We ask at which pressure the lattice parameter b of In3Cu2Sn (Amm2) reaches 3.1711 Å within 0.0040 Å, and answer this with PBEsol calculations in SIESTA. We compute this quantity only at 0, 1.5, 3 and 4.5 GPa.

We start at 0 GPa and obtain 3.2215 Å. The value so far is too high. Since pressure usually shortens the lattice parameters, the next run uses 1.5 GPa, which gives 3.1975 Å. A linear estimate from the last two runs puts the target near 3.1 GPa, so we run at 3 GPa, the closest available setting, and obtain 3.1784 Å. We continue in the same direction to 4.5 GPa, because the last step did not go far enough, and obtain 3.1591 Å. Between 3 GPa and 4.5 GPa, two adjacent settings, the result passes through the target of 3.1711 Å without either run landing within the tolerance. The better of the two is 3 GPa, at 3.1784 Å. A linear estimate puts the crossing at roughly 3.6 GPa.